Calculations with MS2 in GPAW serve to find the number of layers at which the minimum direct gap of GaSe (P6_3/mmc) equals 1.748 eV within 0.050 eV. The crystal structures had been relaxed beforehand with PBE+D3(BJ). Calculations are available only at 1, 2, 3 and 4 layers.

The search starts at 4 layers, which gives 1.600 eV. The first run, at the extreme end of the available settings, gives a value below the target, so only the settings on one side remain. The next is 2 layers, which gives 1.989 eV. The target lies between the results at 2 layers and 4 layers, so the next run is at 3 layers, between them. It gives 1.732 eV. This falls within the tolerance, which concludes the search.